The target is a band gap of 4.771 eV for RbSn2P3O12 (R-3), within 0.007 eV. We calculate with LAK in VASP 6.6.1 to locate the strain along [0001] under uniaxial stress that gives it. Before these calculations, we relax the crystal structures with r2SCAN. Runs are available at -0.8, 0, +0.8 and +1.6 % and at no other setting.

We start at 0 % and obtain 4.819 eV. The value lies above the target. With only one run, the direction is unclear, so a second run at +0.8 % follows and gives 4.775 eV. This falls inside the tolerance, and no further run is needed.